A search of crystals of three elements by elastic constant C13

The question is which of 12 crystals of three elements has an elastic constant C13 of 23.8 GPa, within 4.0 GPa. I calculated the elastic constant C13 for one candidate at a time, with MACE-MPA-0 in MACE 0.3.16.

Each candidate's volume per atom is known from earlier calculations, as follows:

```
candidate  structure  volume per atom (Å³)
Al3CuAg          R3m                 15.73
MnPdSi         P-62m                 13.98
Al2CoNi         P3m1                 12.95
MnMoN2         P-6m2                  9.22
HfZn5Ni       P4/mmm                 16.02
YAlP2           P3m1                 25.39
ZnCuO2          P3m1                 12.06
Li2SnPb       P4/mmm                 21.84
LiAlO2        P4/mmm                  7.79
LiInTe2         P3m1                 33.74
CoRe6Mo        P-6m2                 14.58
CuPdSn2         P3m1                 20.09
```

Earlier results tell us something about crystals of three elements. When the volume per atom is larger, the elastic constant C13 is mostly lower. I relied on that. The search began with Al2CoNi. That gives 96.5 GPa. That is too high. So the next candidate has a larger volume per atom: Li2SnPb, at 21.84 Å³. It gives 25.5 GPa. That matches the target of 23.8 GPa. The search ends with this crystal, after two runs.